Our goal is a mean nearest-neighbour distance of 2.5927 Å for WSi2 (I4/mmm), within 0.0005 Å, and the setting we can change is the shear strain between [001] and [110]. We find it by running PBEsol calculations in the unnamed plane-wave code. Only the following settings are open to us for calculations: 0, +0.75, +1.5 and +2.25 %. Any answer must come from one of these.

We begin at 0 %. This first run gives 2.5953 Å. With +1.5 %, the next run gives 2.5902 Å. We chose this setting because the first run, made at one end of the range, gave a value that was too high, which leaves only the settings on one side. A linear estimate from the last two runs puts the target at about +0.76 %. The nearest setting we can use is +0.75 %, which gives 2.5927 Å. This is within the tolerance, so we stop. In total the search needed three runs.

For reference, here are all the runs from this example, listed in the order they were made.

| strain (%) | mean nearest-neighbour distance (Å) |
|---|---|
| 0 | 2.5953 |
| 1.5 | 2.5902 |
| 0.75 | 2.5927 |